At which biaxial strain in the (001) plane does the in-plane stress of Nb5Ge3 (I4/mcm) come to -3.92 GPa, within 0.70 GPa? Calculations with PBE in Quantum ESPRESSO answer this. Runs are available only at the following settings: -2, -1, +1 and +2 %.

The first run, at +1 %, gives 3.33 GPa. Going to -2 % is the natural next step, because the value is too high and more stretching needs more tensile stress. The run at -2 % gives -7.31 GPa. A straight line through the last two runs reaches the target at about -1.0 %. The nearest available setting is -1 %, which gives -3.55 GPa. That is within the tolerance, so the search ends here.